### Reaching a set band gap in Hf3Te2Se2S2 (C2) by changing the share of Hf replaced by Zr

The question is at which share of Hf replaced by Zr the band gap of Hf3Te2Se2S2 (C2) reaches 0.42 eV, within 0.01 eV. We answer it with r2SCAN+D3(BJ) calculations in the unnamed plane-wave code. Only 0, 33.3, 66.7 and 100 % are possible settings for a run here.

Run one, at 0 %: 0.54 eV. The first run used an end of the available range and gave a value above the target. Only settings on one side remain, so 33.3 % is run next. It gives 0.48 eV.

Fit a straight line to the last two results and the target lands at roughly 67 %. At 66.7 %, the nearest setting, we get 0.42 eV. 66.7 % gives 0.42 eV, which is within range of 0.42 eV. We are done after three runs.